A mean nearest-neighbour distance of 2.080 Å, within 0.010 Å, is the target of this search among 12 crystals that contain oxygen. For each candidate, the mean nearest-neighbour distance is obtained from a separate SevenNet-0+D3(BJ) calculation in SevenNet. The candidates are listed below together with their mean atomic mass, which is known beforehand.

```
candidate    structure  mean atomic mass (u)
Ga2CoO4         spinel                  37.5
ZrTi2Pb3O9        Pmm2                  63.5
SiGeO4            Immm                  27.5
Ba2NbBiO6         Amm2                  67.3
BaSrHf2O6         Amm2                  67.8
LiTa2CuO6           R3                  52.8
TiO2              C2/m                  26.6
NaLiTa2O6           R3                  48.8
Rb2BaMgP2O8      P-3m1                  37.3
MgCdH4O4          C2/m                  20.5
ZnBe2Cd3O6          P1                  43.1
AlGaO3             R3c                  28.9
```

Candidates are selected using a trend found in earlier results for crystals that contain oxygen: those with a higher mean atomic mass mostly have a larger mean nearest-neighbour distance.

For Rb2BaMgP2O8, the first candidate, the calculated mean nearest-neighbour distance is 1.860 Å. The last result falls short of the target. A candidate with a higher mean atomic mass is therefore calculated: LiTa2CuO6 (52.8 u), which yields 1.970 Å. This result is below the target, so a crystal with a higher mean atomic mass is taken next: Ba2NbBiO6, whose mean atomic mass is 67.3 u. It gives 2.152 Å. A linear estimate from the last two results places the target near a mean atomic mass of 61.6 u. The closest remaining candidate is ZrTi2Pb3O9, at 63.5 u, which yields 2.033 Å. The search was ended at this stage. According to the guiding rule and the values computed so far, a mean atomic mass between 63.5 u and 67.3 u would be required. None of the untried candidates has a mean atomic mass in that range. The closest value, 2.033 Å, was obtained for ZrTi2Pb3O9.